**Tuning the strain normal to the plane of ZrHfN2 (P4mm) through the biaxial strain in the (001) plane**

Using UPET and PET-MAD-S 1.6, we look for the biaxial strain in the (001) plane at which the calculated strain normal to the plane of ZrHfN2 (P4mm) equals 0.304 %, allowing a deviation of 0.070 %. Only -2, -1, +1 and +2 % are available as settings for the runs, and any answer must be chosen from among them.

Our first run is at +1 %, and it comes out at -0.324 %. Since the value is too low and a crystal that is stretched in a plane usually gets thinner across it, there is no need to test settings on the other side. The next run, at -1 %, produces 0.349 %. This lies within the tolerance of the target, so the search ends here.